### Nb (bcc): pressure required for a specified change in volume per atom

The change in volume per atom of Nb (bcc) depends on the pressure, and LDA runs in VASP 6.6.1 are used to find where it reaches −6.66 %, within 0.30 %. Runs are available only at the following settings: 5, 10, 15 and 20 GPa.

The search starts at 20 GPa, where the result is −8.28 %.
With the first run at an end of the range and its value too low, only one direction is left to explore. The workflow continues with 10 GPa: −4.57 %.
A straight line through the last two runs reaches the target at about 15.6 GPa. The nearest available setting is 15 GPa, which gives −6.51 %.
The target of −6.66 % is met within the tolerance after three runs.

The following table records every run in the sequence in which it was carried out.

| pressure (GPa) | change in volume (%) |
|---|---|
| 20 | −8.28 |
| 10 | −4.57 |
| 15 | −6.51 |